**A search over the share of S replaced by Te for a desired entropy at 298 K in Li2S (antifluorite)**

Calculations with PBEsol in Quantum ESPRESSO are used to find the share of S replaced by Te at which the entropy at 298 K of Li2S (antifluorite) matches 27.41 J/(K·mol of atoms), with a tolerance of 0.50 J/(K·mol of atoms). Runs were possible at 0, 25, 75 and 100 % only, and the discussion below is confined to these settings.

As a starting point, the calculation at 100 % gives 29.77 J/(K·mol of atoms). The value obtained at the extreme setting used first is too high. This leaves only the settings on one side to be examined, beginning with 75 %, for which the calculation gives 27.65 J/(K·mol of atoms). As this value is within the tolerance of the target, the search is concluded, having required two runs in total.